We want a crystal with a minimum direct gap of 1.109 eV, to within 0.100 eV, from a list of 11 crystals that contain indium. The calculations, with LDA in Quantum ESPRESSO 7.5, go one candidate at a time. Before these calculations, each structure was relaxed with another method, PBEsol. To guide the choice, the table below gives the mean atomic mass of each candidate, which is known in advance.

```
candidate     structure  mean atomic mass (u)
GaInO3              R32                 46.51
ScInN2             Pmma                 46.95
Sc3AlInN5          I4mm                 34.67
MgSc2In2CdO8         Pm                 41.73
GaInN2             R-3m                 53.14
ScIn3N4            P3m1                 55.68
Al2GaIn3N6         P31m                 46.02
AlGaIn2O6         P-6m2                 42.23
AlGaIn2N4            Pm                 47.80
K2NaInF6          Fm-3m                 33.00
ScAl2InO6            R3                 30.97
```

Earlier results for crystals that contain indium show that those with a higher mean atomic mass mostly have a smaller minimum direct gap. This trend guides the choice among the candidates.

1. We start with AlGaIn2N4. Its minimum direct gap is 0.537 eV.
2. This is too low, so the next candidate should have a lower mean atomic mass: GaInO3, with 46.51 u. It gives 1.805 eV.
3. The result is above the target. Turning to a crystal with a higher mean atomic mass, we pick ScInN2 (46.95 u) and get 1.065 eV.

This result is within the tolerance, and so this crystal is the answer to the search.